# The minimum direct gap of HfSnO4 (Cmmm) as a function of pressure, with a search for a target value

At which pressure does the minimum direct gap of HfSnO4 (Cmmm) reach 2.468 eV, within 0.010 eV? I answer this with PBEsol calculations in VASP 6.6.1. My calculations cover 0, 2.5, 5 and 7.5 GPa and nothing else.

I start at 0 GPa, which gives 2.291 eV. The first run uses the setting at one end of the range and gives a value that is too low. Only settings on one side remain, so 5 GPa comes next. It gives 2.469 eV. This is within the tolerance, so I stopped after two runs.